## Which of the crystals of space group C2 comes closest to a target longitudinal speed of sound

The question is which of 11 crystals of space group C2 has a longitudinal speed of sound of 5.6 km/s, within 0.2 km/s. The longitudinal speed of sound is calculated with PET-OMat-S in UPET 0.3.1, one candidate at a time.

For each candidate, the volume per atom is available from earlier calculations:

```
candidate     volume per atom (Å³)
Mg2Si2AsP3                   21.87
In2CuAgSe2S2                 25.16
Cd4Sb6ICl                    34.60
V2Mo8Si3Ge3                  14.49
ZnCuAgSnSe4                  25.49
TaNbC2                       12.33
HfWSi2Ge2                    15.67
MgZn3C4N8                    13.79
Ta4As3P                      17.19
Cd2HgTeSeS                   30.85
ZnHg2Te3                     31.77
```

For crystals of space group C2, earlier results suggest that a larger volume per atom usually comes with a lower longitudinal speed of sound, so the choice follows that trend.

First up is ZnCuAgSnSe4, which gives 3.7 km/s.

To bring the value up, HfWSi2Ge2 is next, as its volume per atom is smaller (15.67 Å³). The result is 5.3 km/s.

The last two results, joined by a straight line, reach the target at a volume per atom of about 13.83 Å³. So next is MgZn3C4N8, with 13.79 Å³, giving 5.7 km/s.

This one is within tolerance: MgZn3C4N8 at 5.7 km/s. That makes three runs in all.